The question is which biaxial strain in the (010) plane gives Li2AlGaO4 (C2/m) a volume per atom of 8.63 Å³, allowing 0.04 Å³. It is settled by PET-OMAD-S+D3(BJ) calculations in UPET. Calculations are available only at the following settings: -3, -1.5, 0, +1.5 and +3 %.

The first run, at 0 %, gives 8.20 Å³.

It is known that stretching a crystal usually gives it more volume. With the current value too low, the next run uses +1.5 % and yields 8.41 Å³.

The last two runs, joined by a straight line, point to roughly +3.1 %. +3 % is the closest setting available and yields 8.63 Å³.

At +3 %, with 8.63 Å³, the target of 8.63 Å³ is met. The search took three runs.